Calculations with PBE, performed in GPAW, are used to locate the strain along a shortest lattice vector under uniaxial stress at which GaInSe2 (single layer) has a band gap of 1.31 eV, within 0.01 eV. Within this study, a crystal can be computed at 0, +0.8, +1.6 and +3.2 % only.

A first calculation at 0 % yields 1.43 eV. With the extreme setting of the first run giving too high a result, every remaining candidate lay on a single side of it. Of these, +1.6 % was tried next, and the calculation returned 1.31 eV. That is close enough to the target of 1.31 eV, so the search stops after two runs.